Finding the pressure that gives SiGe (zinc blende) the wanted longitudinal speed of sound

Here the target is a longitudinal speed of sound of 6.762 km/s for SiGe (zinc blende), within 0.020 km/s, and the quantity we vary is the pressure. Calculations are done with r2SCAN in VASP. Keep in mind that calculations are available only at 0, 1.5, 3, 4.5 and 6 GPa, so the answer has to be one of these settings.

At 0 GPa, the first calculation yields 6.591 km/s. A value that is too low at an extreme setting leaves only one direction open. Accordingly, 1.5 GPa was examined next, and it gave 6.689 km/s.

The linear estimate through the last two runs is about 2.6 GPa. At 3 GPa, the nearest setting available, the result is 6.768 km/s. The result lies within the tolerance, and we are done.